A worked example: setting the mean nearest-neighbour distance of MgGeP2 (Pna2_1) through the thickness of a film with (010) faces

This section shows how the thickness of a film with (010) faces needed for a mean nearest-neighbour distance of 2.348 Å in MgGeP2 (Pna2_1) can be found by calculation. We accept a deviation of 0.003 Å and use PBE in the unnamed plane-wave code. The available settings are limited to 4.1, 8.2, 12.2 and 16.3 Å, and the answer must be sought among these.

The first run, at 16.3 Å, gives 2.371 Å. Since the first run sat at the edge of the available settings and its value was too high, the remaining settings all lie on one side. Of these, 12.2 Å is tried next and gives 2.364 Å. The change went the right way but fell short. A further step, to 4.1 Å, yields 2.303 Å. The runs at 4.1 Å and 12.2 Å lie on either side of the target. We therefore choose 8.2 Å, which lies between them, and obtain 2.350 Å. With this result the target is met within the tolerance. In total the search required four runs.